Using SevenNet-l3i5 in SevenNet, candidates from 12 crystals that contain indium are calculated one after another to find a maximum zone-centre phonon frequency without LO shift of 588.2 cm⁻¹, within 20.0 cm⁻¹. Listed below is the mean nearest-neighbour distance of every candidate, as obtained in earlier calculations.

```
candidate            mean nearest-neighbour distance (Å)
Al3InSb3As (R3m)                                   2.651
GaInSb2 (R-3m)                                     2.936
In3AgAs2Se2 (P-4m2)                                2.670
In2Pt10SeC (Pmmm)                                  2.517
AlInAsP (R3m)                                      2.493
Al2Ga2InAs5 (Imm2)                                 2.504
Zn2GaIn3O8 (Cm)                                    2.029
Hf2InAgO6 (P4/mmm)                                 2.198
LuGa2InO6 (P-3m1)                                  2.014
Zr2In3Au3 (Amm2)                                   2.973
In2Pb3O5F2 (I4/mmm)                                2.298
AlIn2SbN4 (I-4)                                    2.035
```

In earlier results for crystals that contain indium, the maximum zone-centre phonon frequency without LO shift is mostly lower where the mean nearest-neighbour distance is larger. This is used to choose the next candidate.

First in line is LuGa2InO6, whose maximum zone-centre phonon frequency without LO shift is 641.4 cm⁻¹. With the result too high, AlIn2SbN4 is chosen for its larger mean nearest-neighbour distance of 2.035 Å. It yields 615.9 cm⁻¹. This is too high, so a crystal with a larger mean nearest-neighbour distance is next: Hf2InAgO6, with 2.198 Å. It gives 759.3 cm⁻¹. With Hf2InAgO6, the result moves away from the target, so the mean nearest-neighbour distance cannot be all that matters. The search proceeds. With the result too high, AlInAsP is chosen for its larger mean nearest-neighbour distance of 2.493 Å. It yields 357.8 cm⁻¹. A straight line through the last two results puts the target at a mean nearest-neighbour distance of about 2.324 Å. Of those left, In2Pb3O5F2 comes nearest (2.298 Å), and it gives 601.0 cm⁻¹. That value lies close enough to 588.2 cm⁻¹, and this crystal ends the search after five runs.